### TiReMo2Te8 (P-6m2): finding the pressure for a given lattice parameter c

For TiReMo2Te8 (P-6m2), which pressure gives a lattice parameter c of 26.50 Å, within 0.06 Å? Each run is a rev-vdW-DF2 calculation in Quantum ESPRESSO. The calculations can be done at 0, 1, 2, 3 and 4 GPa and at no other setting.

At 0 GPa, the first run gives 27.64 Å. Because pressure usually shortens the lattice parameters and the current value is too high, the next setting to try is 1 GPa. This yields 27.21 Å. From the last two runs, a straight line puts the target at about 2.7 GPa. At 3 GPa the value is 26.66 Å. By a linear estimate the target lies near 3.6 GPa. The nearest setting available is 4 GPa. Result: 26.49 Å. The tolerance is met. The search stops here.

For reference, all runs are shown below in order of execution.

```
pressure (GPa)  c (Å)
0               27.64
1               27.21
3               26.66
4               26.49
```